# The strain along [0001] under uniaxial stress required for a target band gap in Cu6Hg3As4S12 (R3)

To locate the strain along [0001] under uniaxial stress that brings the band gap of Cu6Hg3As4S12 (R3) to 0.376 eV (tolerance 0.005 eV), we carried out a series of PBEsol calculations with the unnamed plane-wave code. Calculations are available only at the following settings: -1.5, 0, +1.5 and +3 %.

At +1.5 %, the calculation gives 0.324 eV. The value falls short of the target. To establish the direction of change, a second calculation was performed at −1.5 %, yielding 0.378 eV. This lies within the tolerance of the target value, and the search therefore stops here.